For 8 crystals that contain yttrium I look for an effective hole mass of 1.3 mₑ, allowing 0.1 mₑ. The effective hole mass is calculated in SIESTA with optB88-vdW, one candidate after another. The structures used here had been relaxed beforehand with PBEsol, not with the method of the calculations themselves.

The following table collects the band gaps of the candidates, taken from earlier calculations.

| candidate | structure | band gap (eV) |
|---|---|---|
| Y3Ga2InN6 | P3m1 | 0.983 |
| Y2ScAl2GaN6 | C2 | 1.097 |
| LuYAl2O6 | P-3m1 | 3.714 |
| Y3TaO7 | Cmcm | 3.462 |
| Y4AlN5 | R-3m | 0.311 |
| La2YAl3O9 | Cmmm | 3.314 |
| Y2ScGaN4 | R-3m | 0.599 |
| YScGaInN4 | R3m | 0.983 |

In earlier results for crystals that contain yttrium, crystals with a larger band gap mostly had a larger effective hole mass. I rely on this when picking the next candidate.

I start with Y3Ga2InN6 and obtain 0.7 mₑ. Since the result lies below the target, I choose a candidate with a larger band gap. It is La2YAl3O9 (3.314 eV), and the result is 0.9 mₑ. That is too low, so I turn to a crystal with a larger band gap: LuYAl2O6, whose band gap is 3.714 eV. It gives 1.3 mₑ. This is the crystal I was looking for.